**Crystals of space group P4/mmm screened for a prescribed density**

From a set of 11 crystals of space group P4/mmm, a crystal with a density of 5.164 g/cm³, allowing a deviation of 0.200 g/cm³, is to be found. Each candidate is calculated individually in VASP at the PBE level.

Before the search, the mean atomic mass of each candidate is already available, as shown in the following table.

| candidate | mean atomic mass (u) |
|---|---|
| SiGe2S | 51 |
| Sm3Ta | 158 |
| Hf5C3 | 116 |
| Ho4S | 138 |
| HoHgF4 | 74 |
| CrMoGe4 | 73 |
| HfO3 | 57 |
| Al6NiPd5 | 63 |
| CaRu2O5 | 40 |
| Mg2SO | 24 |
| Ca4AlO | 34 |

For crystals of space group P4/mmm, it is known from earlier results that a higher mean atomic mass is mostly accompanied by a higher density. This trend is used to select the next candidate. As the first candidate, Ca4AlO is calculated, and its density comes out as 1.829 g/cm³. A higher mean atomic mass is sought in the next candidate because the last result lies below the target. This leads to CrMoGe4, with 73 u, which gives 8.221 g/cm³. A lower mean atomic mass is sought in the next candidate because the last result lies above the target. This leads to CaRu2O5, with 40 u, which gives 5.032 g/cm³. This crystal is therefore accepted as the one looked for, and the search is concluded.